The search covers 10 crystals that contain bismuth and seeks a Young's modulus of 33.4 GPa, within 6.0 GPa. Each step is one PBE calculation in the unnamed code.

Earlier calculations give the mean nearest-neighbour distance of each candidate:

```
candidate,structure,mean nearest-neighbour distance (Å)
In6BiSb5,P-4m2,2.884
Al3In3Bi3AsP2,Cm,2.549
OsBiP,Pmn2_1,2.471
In2Ag3BiO6,C2/m,2.140
KBiO2,R-3m,2.545
BiVO4,Pbcn,1.832
Na2LiBi3S6,C2/m,2.840
LiTi2BiO6,P4/mmm,2.087
GaIn4Bi5,I-4m2,2.922
NaBiTe2,R-3m,3.201
```

Since earlier results for crystals that contain bismuth mostly pair a larger mean nearest-neighbour distance with a lower Young's modulus, the search is guided by the mean nearest-neighbour distance.

For BiVO4, the first candidate, the Young's modulus is 83.4 GPa. The value exceeds the target, so the choice moves to a larger mean nearest-neighbour distance. In2Ag3BiO6 (2.140 Å) gives 74.9 GPa. Too high, so next a crystal with a larger mean nearest-neighbour distance: OsBiP, at 2.471 Å. It gives 203.7 GPa. Against the rule of thumb, the result for OsBiP lies further from the target. Mean nearest-neighbour distance alone does not decide the outcome, and the search goes on. To lower the result, the next crystal has a larger mean nearest-neighbour distance: NaBiTe2, 3.201 Å, giving 38.8 GPa. This is the crystal sought, and the search stops here after four runs.